The question here is at which biaxial strain in the (001) plane the density of HfTiO4 (Pc) reaches 7.551 g/cm³, within 0.010 g/cm³. We answer it with calculations using PBEsol in the unnamed plane-wave code. Calculations are available only at the following settings: -2.4, -1.6, -0.8 and 0 %.

At -1.6 %, the first run gives 7.618 g/cm³. The value so far is too high. Since stretching a crystal usually lowers its density, the next run moves to -0.8 %, which gives 7.553 g/cm³. The result lies within the tolerance, and no further runs are needed.